We want to find the strain along [010] under uniaxial stress that brings the transverse strain of Cd2TeSe (Cm) to −1.0 %, within 0.1 %. The transverse strain is calculated with bond-order, using LAMMPS. Only the settings -3, -1.5, +1.5 and +3 % can be used for the calculations.

Starting at −1.5 %, the calculation gives 0.5 %. With the result too high, the choice of the next setting follows from the fact that a crystal that is stretched in one direction usually shrinks across it. Running +1.5 % gives −0.5 %.

Drawing a straight line through the last two results gives about +3.0 % for the target. The closest setting that can be run is +3 %. It gives −1.0 %. That result is close enough to −1.0 %, and the search stops.

The following table gives each run in turn, in the same order as the calculations were done.

```json
[
  {"strain (%)": -1.5, "transverse strain (%)": 0.5},
  {"strain (%)": 1.5, "transverse strain (%)": -0.5},
  {"strain (%)": 3, "transverse strain (%)": -1.0}
]
```